The task is to find the strain along [0001] under uniaxial stress at which B2SbAs (R3m) has a uniaxial stress of 5.4 GPa, within 0.6 GPa, using PBEsol calculations in GPAW. Not every setting is open to calculation. Runs can be carried out at -2, -1, +1 and +2 % only.

At -1 %, the starting point, the result is -2.8 GPa. The result so far is too low, and physics points the way: more stretching needs more tensile stress. Moving accordingly to +1 % gives 2.8 GPa.

Going by a straight line through the last two runs, the target should be near +1.9 %. The nearest setting, +2 %, produces 5.4 GPa. Close enough: the search is complete.